# Finding the share of Zr replaced by Ti that gives ZrC (rock salt) a chosen longitudinal speed of sound

The question is which share of Zr replaced by Ti brings the longitudinal speed of sound of ZrC (rock salt) to 8.98 km/s, within 0.09 km/s. Runs with PBEsol in VASP 6.6.1 are used to find it. The available runs cover the settings 0, 25, 50, 75 and 100 %. No other setting can be run.

A first calculation is made at 25 %. It yields 8.58 km/s.
The value falls short of the target. A second setting, 50 %, is tried to see how the result responds. It gives 8.97 km/s.
The run at 50 % gives 8.97 km/s, which meets the target. In total, two runs were needed.